The question is which of 13 crystals that contain magnesium has a minimum direct gap of 0.8 eV, within 0.2 eV. The minimum direct gap is calculated with B3LYP in VASP 6.6.1, one candidate at a time. The geometries come from a prior relaxation with PBEsol.

The table lists the known mean atomic mass of each candidate.

```
candidate       structure  mean atomic mass (u)
MgZnTe2             P-4m2                  86.2
Mg2Zn3Se2S3           R3m                  49.9
CaMg2N2             P-3m1                  23.3
Mg2SiO4             I-42d                  20.1
Mg2Zn2Te3Se            Pm                  80.1
MgHg2Te3             P3m1                 134.7
MgSnN2               P3m1                  42.8
MgGaSe2I             P2/m                  75.8
MgSc2GeO6          P4/mmm                  28.3
MgO             rock salt                  20.2
Mg2Si        antifluorite                  25.6
MgSiN2               P3m1                  20.1
MgGeN2               P3m1                  31.2
```

The choice of candidates relies on earlier results for crystals that contain magnesium. There, the minimum direct gap mostly falls as the mean atomic mass rises. Those with a higher mean atomic mass mostly have a smaller minimum direct gap.

First, MgSnN2 is tried. Its minimum direct gap is 1.1 eV. Since the value is too high, Mg2Zn3Se2S3 follows. Its mean atomic mass of 49.9 u is higher. The calculation gives 3.4 eV. The step to Mg2Zn3Se2S3 went the wrong way. The mean atomic mass is therefore not the only factor. Since the value is too high, MgZnTe2 follows. Its mean atomic mass of 86.2 u is higher. The calculation gives 2.9 eV. Too high. The next pick is MgHg2Te3, whose mean atomic mass is higher, at 134.7 u. It gives 0.9 eV. Its value meets the target of 0.8 eV within the tolerance. The search stops with this crystal.